The search is among 10 crystals of three elements. The target is a minimum direct gap of 0.46 eV, within 0.10 eV. Calculations are made singly, with PBEsol in Quantum ESPRESSO. Earlier work provides formation energy for each candidate, as listed in the following table.

| candidate | structure | formation energy (eV/atom) |
|---|---|---|
| ZrCoAs | half-Heusler | -0.933 |
| ScBiO3 | Cm | -2.321 |
| Pb5TeSe4 | R-3m | -0.503 |
| MgCd5S6 | P3m1 | -0.761 |
| Sr2CaSe3 | P-3m1 | -2.063 |
| TiAl2Ru | F-43m | -0.558 |
| In4AsP3 | P-4m2 | -0.200 |
| MgAl2O4 | R3m | -3.005 |
| SrHCl | P6_3/mmc | -1.580 |
| LaIO | P4/nmm | -2.948 |

The choice is guided by earlier results for crystals of three elements. In these, a higher formation energy mostly went with a smaller minimum direct gap.

The first choice is MgCd5S6, with a result of 1.25 eV. The result is too high. A higher formation energy is therefore sought. In4AsP3 is chosen (-0.200 eV/atom), and it gives 0.29 eV. The last two results are joined by a straight line. It meets the target near a formation energy of -0.299 eV/atom. So Pb5TeSe4 is taken, at -0.503 eV/atom, and gives 0.28 eV. The result for Pb5TeSe4 moved away from the target. This goes against the rule of thumb. So the formation energy is not all that counts. The search is continued. A lower formation energy should raise the value, so we try TiAl2Ru (-0.558 eV/atom) and find 0.48 eV. This crystal meets the requirement. The search is finished after four runs.